We look for the shear strain between [1-100] and [11-20] that brings the maximum zone-centre phonon frequency without LO shift of AlBPN (P-6m2) to 1048 cm⁻¹, to within 1 cm⁻¹, with PET-MAD-S 1.6+D3(BJ) calculations run in UPET. No setting other than 0, +1.5, +3 and +4.5 % can be run.

We start at 0 % and obtain 1045 cm⁻¹. An extreme setting was tried first. Its result falls short of the target, which leaves settings on one side only. Next: +1.5 %, with 1048 cm⁻¹. The result is close enough to 1048 cm⁻¹, and the search ends here.